Dependence of the volume per atom of Ta3NbC4 (Cmmm) on strain along [010] under uniaxial stress

This section determines, by MACE-MPA-0 calculations in MACE 0.3.16, the strain along [010] under uniaxial stress for which the volume per atom of Ta3NbC4 (Cmmm) is 11.25 Å³, within 0.01 Å³. Calculations can be carried out only at the following settings: -3, -2, -1 and 0 %.

The search begins at -1 %, where the result is 11.19 Å³.

At this stage the result was too low. It is known that stretching a crystal usually gives it more volume. Accordingly, the search moved to 0 %, where the calculated value was 11.25 Å³. This satisfies the tolerance. In total the search comprised two runs.